This search goes through 9 point defects in crystals that contain carbon to find one with a change in volume per atom of 1.9 %, within 0.1 %. Candidates are calculated one by one with PBE, using Quantum ESPRESSO.

The following table gives the distance to the site's neighbours of the candidates, taken from earlier calculations.

| candidate | crystal structure | defect | mean distance to neighbours (Å) |
|---|---|---|---|
| Ta2NbSiC2 | I4mm | Mo-doped, cell of 30 atoms | 2.18 |
| Sc3PbC | P4/mmm | 12.5% N, −1.5% biaxial strain in the (001) plane | 2.25 |
| TaWSi2C4 | P3m1 | N-doped, cell of 32 atoms | 1.99 |
| ZrWC | P3m1 | Ti-doped, cell of 27 atoms | 2.18 |
| Nb2AlC | R-3m | N-doped, cell of 28 atoms | 2.17 |
| K2CaC2O6 | R-3m | Sr-doped, cell of 44 atoms | 2.83 |
| TaC | rock salt | B-doped, cell of 32 atoms | 2.25 |
| HfTiNbC3 | P3m1 | 25% Zr | 2.30 |
| NbMoCN | R3m | 14.3% O | 2.40 |

Among point defects in crystals that contain carbon, a larger distance to the site's neighbours mostly goes with a larger change in volume per atom, as earlier results show. We use this to choose among the candidates.

We start with NbMoCN with 14.3% O, which gives 0.5 %.

The result is below the target. The next choice is a crystal with a larger distance to the site's neighbours: Sr-doped K2CaC2O6, at 2.83 Å. It gives 1.9 %.

This crystal meets the target of 1.9 % within the tolerance. The search ends here, after two runs.